### Locating the share of Be replaced by Hf at which Be (hcp) attains a required entropy at 298 K

To identify the share of Be replaced by Hf giving an entropy at 298 K of 37.68 J/(K·mol of atoms) (tolerance 2.00 J/(K·mol of atoms)) for Be (hcp), we performed PBEsol calculations in VASP 6.6.1 at several settings. Runs are available at 0, 50, 75 and 100 % and at no other settings.

A calculation at 100 % gives a value of 44.86 J/(K·mol of atoms). Since the first run was made at an extreme setting and the value obtained was too high, the remaining settings all lie on one side. Of these, 50 % is the next, and it gives 26.38 J/(K·mol of atoms). A straight line through the last two runs reaches the target at about 81 %. The nearest available setting is 75 %, which gives 37.50 J/(K·mol of atoms). This lies within the tolerance, and the search ends here.